Finding a target entropy at 298 K among crystals of three elements

The task: find, among 13 crystals of three elements, a crystal whose entropy at 298 K equals 27 J/(K·mol of atoms) to within 1 J/(K·mol of atoms). PET-OMAD-S calculations in UPET handle one candidate at a time. From earlier calculations we already know the mean nearest-neighbour distance of every candidate. The table collects these values.

| candidate | mean nearest-neighbour distance (Å) |
|---|---|
| Hf2TiC3 (P-3m1) | 2.2432 |
| ZnCd3Te4 (P-4m2) | 2.7504 |
| NbVN2 (P-6m2) | 2.1123 |
| NaPN2 (I-42d) | 1.8356 |
| VRuN (P4/nmm) | 2.0082 |
| InCuTe2 (I-42d) | 2.6248 |
| LiZnAs (half-Heusler) | 2.5456 |
| CdPb3F8 (Pm-3m) | 2.4234 |
| Li8TeS3 (Pm-3m) | 2.5133 |
| NbWSi4 (P4/mmm) | 2.6233 |
| TlBiS2 (R-3m) | 2.9026 |
| LiMgAs (half-Heusler) | 2.6639 |
| LiTaO3 (R3c) | 1.9439 |

Among crystals of three elements, a larger mean nearest-neighbour distance mostly goes with a higher entropy at 298 K, according to earlier results. This guides our choice of candidates. A first calculation for NbWSi4 yields 23 J/(K·mol of atoms). That is too low, so we take a crystal with a larger mean nearest-neighbour distance: LiMgAs, with 2.6639 Å. It gives 27 J/(K·mol of atoms). With this the target 27 J/(K·mol of atoms) is reached, and this crystal is our answer. The search uses two runs.